The mean nearest-neighbour distance of MnCo2Si (Heusler) should come to 2.3804 Å, give or take 0.0020 Å. We vary the biaxial strain in the (001) plane and compute the mean nearest-neighbour distance with LDA in the unnamed plane-wave code. The search is limited to -2.4, -1.2, 0, +1.2 and +2.4 %. Runs at other settings are not possible.

The first run, at 0 %, gives 2.3845 Å. The value so far is too high. Since stretching a crystal usually moves its atoms apart, the next setting is -2.4 %. It gives 2.3728 Å. A straight line through the last two runs reaches the target near -0.8 %. The closest available setting is -1.2 %, which gives 2.3769 Å. Neighbouring settings -1.2 % and 0 % bracket the target of 2.3804 Å. Neither result is close enough. The nearer one is -1.2 %, with 2.3769 Å. A straight line between them meets the target at about -0.6 %.

The following table gives every run in sequence.

| strain (%) | mean nearest-neighbour distance (Å) |
|---|---|
| 0 | 2.3845 |
| -2.4 | 2.3728 |
| -1.2 | 2.3769 |